**Finding a given lattice parameter a within crystals of space group Im-3**

This search looks for a lattice parameter a of 8.48 Å, within 0.04 Å, among 12 crystals of space group Im-3, calculating one candidate at a time with PBE+U in VASP.

Known mean atomic masses of the candidates:

| candidate | mean atomic mass (u) |
|---|---|
| YCr4Ni3O12 | 33 |
| Mn4Cu3BiO12 | 41 |
| NaMn3Cr4O12 | 29 |
| Mn7TlO12 | 39 |
| ErMn4Cu3O12 | 38 |
| EuMn4P12 | 44 |
| PrMn4Fe3O12 | 36 |
| YMn4Cu3O12 | 35 |
| Mn4Co3HgO12 | 39 |
| LiMn3Cr4O12 | 29 |
| EuAu4Sb12 | 141 |
| GdNi4As12 | 76 |

For crystals of space group Im-3, earlier results show mean atomic mass and lattice parameter a mostly rising together. A higher mean atomic mass therefore points to a larger lattice parameter a.

First calculated is NaMn3Cr4O12: 7.43 Å. Below the target. Next is GdNi4As12, whose mean atomic mass is higher at 76 u, giving 8.50 Å. The search ends here. This crystal meets the target of 8.48 Å.